In this protocol the electron affinity of 12 single layers is calculated one crystal after the other with r2SCAN in GPAW until one of them reaches 5.135 eV within 0.100 eV. Before these calculations, the crystal structures had been relaxed with PBEsol. Earlier calculations provide the band gap for every candidate, and these values are collected in the table below.

| candidate | band gap (eV) |
|---|---|
| TiCl3 | 0.3 |
| SnSe | 1.0 |
| SnS | 1.6 |
| InGeSbTe4 | 0.3 |
| ZnCdCl4 | 4.9 |
| SnO | 3.4 |
| PtSnS4 | 1.5 |
| ZrTiSe2S2 | 0.2 |
| GeBi2Te4 | 1.3 |
| SnSe2 | 1.1 |
| ZrHfP2ICl | 1.4 |
| GeSeS | 0.3 |

Since earlier results for single layers show a smaller electron affinity mostly accompanying a larger band gap, this relation serves as a guide in the search.

The calculation for ZrHfP2ICl, the first candidate, yields 4.443 eV. This is too low, so the next candidate should have a smaller band gap. We choose TiCl3, whose band gap is 0.3 eV, and obtain 5.166 eV. This crystal thus meets the target within the tolerance, which concludes the search after two runs.